This search looks for the biaxial strain in the (100) plane that gives Si4SnC5 (I-4m2) an in-plane stress of 7.011 GPa, with a tolerance of 1.000 GPa. All runs use PET-OMAD-S in UPET 0.3.1. The available settings are limited to -3, -1.5, +1.5 and +3 %.

A first calculation at +3 % yields 12.908 GPa.

So far the value was too high. The next setting, +1.5 %, lies on the side indicated by the fact that more stretching needs more tensile stress. Its result was 6.800 GPa.

This is within the tolerance. The search ends after two runs.